This memo sets out a search for the pressure giving VCuI2F (P2/m) a mean nearest-neighbour distance of 2.382 Å within 0.002 Å, using PBEsol calculations in the unnamed plane-wave code. For this study, calculations are possible at 0, 1.5, 3 and 6 GPa and at no other setting.

We began at 1.5 GPa, which gives 2.391 Å. With the current result too high, the search moves to 3 GPa, because pressure usually brings the atoms closer together. The new value is 2.381 Å. This meets the target of 2.382 Å within tolerance. The search is complete after two runs.